The task is to find, among 9 crystals that contain niobium, a crystal with a Young's modulus of 118.9 GPa within 3.0 GPa. We use SevenNet-0 in SevenNet and treat the candidates one by one. For each candidate, the mean nearest-neighbour distance is already known from previous calculations. The table collects these values.

| candidate | mean nearest-neighbour distance (Å) |
|---|---|
| Ti2NbN3 (C2/m) | 2.13 |
| Nb3W3C2N4 (Cm) | 2.16 |
| BaSrZrNbO6 (Pmmm) | 2.24 |
| CaNb2PbO6 (P4/mmm) | 2.18 |
| Sr3Hf2NbO9 (P-3m1) | 2.23 |
| Ti3NbSi8 (Amm2) | 2.51 |
| NbRe2Mo (C2/m) | 2.73 |
| TiNbRhMo (F-43m) | 2.74 |
| Nb2C (CdI2 type) | 2.20 |

The choice of the next candidate follows a trend seen in earlier results for crystals that contain niobium: a larger mean nearest-neighbour distance mostly comes with a lower Young's modulus.

The first candidate is CaNb2PbO6, and its Young's modulus comes out as 144.6 GPa.

We are above the target and move to BaSrZrNbO6, whose mean nearest-neighbour distance of 2.24 Å is larger. This gives 153.4 GPa.

Here BaSrZrNbO6 departs from the expected trend and moves away from the target, so more than the mean nearest-neighbour distance matters. The search continues. We are above the target and move to Ti3NbSi8, whose mean nearest-neighbour distance of 2.51 Å is larger. This gives 116.4 GPa.

Here the result agrees with the target of 118.9 GPa, which identifies this crystal as the one sought.